# Screening crystals that contain sulfur for a target maximum zone-centre phonon frequency without LO shift

We look among 8 crystals that contain sulfur for one with a maximum zone-centre phonon frequency without LO shift of 331.90 cm⁻¹, within 3.00 cm⁻¹. Each candidate is calculated separately with PBE+D3(BJ) in CP2K. Before starting, it helps to collect what earlier calculations tell us about the mean nearest-neighbour distance of each candidate:

```json
[
  {"candidate": "InS", "structure": "P6_3/mmc", "mean nearest-neighbour distance (Å)": 2.541},
  {"candidate": "InAgS2", "structure": "R-3m", "mean nearest-neighbour distance (Å)": 2.679},
  {"candidate": "K8SeS3", "structure": "Pm-3m", "mean nearest-neighbour distance (Å)": 3.196},
  {"candidate": "SiS2", "structure": "I-42d", "mean nearest-neighbour distance (Å)": 2.142},
  {"candidate": "Sb2TeS2", "structure": "I4/mmm", "mean nearest-neighbour distance (Å)": 2.858},
  {"candidate": "LuS", "structure": "rock salt", "mean nearest-neighbour distance (Å)": 2.658},
  {"candidate": "In2SeS", "structure": "P-6m2", "mean nearest-neighbour distance (Å)": 2.606},
  {"candidate": "SrSeS", "structure": "Cc", "mean nearest-neighbour distance (Å)": 2.559}
]
```

Previous results for crystals that contain sulfur indicate that the maximum zone-centre phonon frequency without LO shift is mostly lower when the mean nearest-neighbour distance is larger. That helps us choose among the candidates.

We start with InAgS2 and obtain 262.88 cm⁻¹. As the value falls short of the target, the next candidate is chosen with a smaller mean nearest-neighbour distance. This is InS (2.541 Å), which yields 290.59 cm⁻¹. With the value too low, the next choice is SiS2, which has a smaller mean nearest-neighbour distance of 2.142 Å and gives 548.80 cm⁻¹. So the search finds nothing. Taken together, the results and the search rule say the mean nearest-neighbour distance of the wanted crystal should lie between 2.142 Å and 2.541 Å. When we check the candidates still left, none lies in that range. For the record, the best result was 290.59 cm⁻¹, for InS.